The question here is at which strain along [010] under uniaxial stress the band gap of Ga8Te3Se3S2 (Cm) reaches 0.323 eV, within 0.020 eV. We answer it with PBE+D3(BJ) calculations in GPAW 26.7.0. Runs can be done at 0, +1.5, +3 and +4.5 %, but not at any setting in between or beyond.

The search begins at 0 %, with a result of 0.650 eV. The first run used the setting at one end of the range, and its value came out too high. That leaves only settings on one side, so the next run uses +3 %. It gives 0.428 eV. A straight line through the last two runs reaches the target at about +4.4 %. The nearest available setting is +4.5 %, which gives 0.322 eV. With 0.322 eV at +4.5 %, the target of 0.323 eV is met after three runs.

The runs discussed so far are summarised below in the order they were done.

```
strain (%)  band gap (eV)
0                   0.650
3                   0.428
4.5                 0.322
```